Dependence of the mean nearest-neighbour distance of CaS (rock salt) on share of Ca replaced by Mg

The question addressed was at what share of Ca replaced by Mg the mean nearest-neighbour distance of CaS (rock salt) would be 2.863 Å, with a tolerance of 0.010 Å. It was answered by a series of PBE calculations in GPAW. Runs were possible only at the following settings: 0, 25, 50, 75 and 100 %.

At 100 %, the initial calculation yielded 2.613 Å.

Since the first run already lay at an end of the range and fell below the target, the remaining choices lay on a single side. The search moved to 75 %, where the result was 2.688 Å.

A linear estimate put the target at approximately 17 %. The closest setting that could be used was 25 %, where the result was 2.810 Å.

A linear estimate from the last two runs placed the target near 3 %. The run was made at the closest available setting, 0 %, and gave 2.860 Å.

The value was within the tolerance, so the search concluded after four runs.